# Finding the pressure at which AlGaO3 (Cm) has a desired minimum direct gap

This study addressed the pressure required for a minimum direct gap of 3.432 eV in AlGaO3 (Cm), within 0.010 eV. The minimum direct gap was calculated with PBEsol using VASP. Only the settings 0, 1.5, 3 and 6 GPa were available for the calculations.

A first calculation was performed at 0 GPa and yielded 3.299 eV. An extreme setting was used first, and its result was too low. This left settings on one side only. Of these, 3 GPa was calculated next, with a result of 3.432 eV. The result was accordingly accepted as matching the target of 3.432 eV, and the search was stopped.